Calculations with PBEsol, performed in VASP, were used to establish at which pressure the minimum optical phonon frequency of HgCdTe2 (P-4m2) came to 20.4 cm⁻¹ within a tolerance of 0.7 cm⁻¹. No settings other than 0, 1, 2 and 3 GPa could be used for the runs.

At 0 GPa, the initial calculation yielded 25.7 cm⁻¹. Because the opening run sat at an extreme of the range and its result exceeded the target, the search continued from the one side left open. Setting 2 GPa was tried next and yielded 18.9 cm⁻¹. As the target was between the results obtained at 0 GPa and 2 GPa, the setting 1 GPa was tried next, giving 22.5 cm⁻¹. Although the settings 1 GPa and 2 GPa were neighbours whose results enclosed the target of 20.4 cm⁻¹, neither result fell within the tolerance. The nearest value, 18.9 cm⁻¹, came from 2 GPa. A linear estimate between the two put the target at about 1.6 GPa.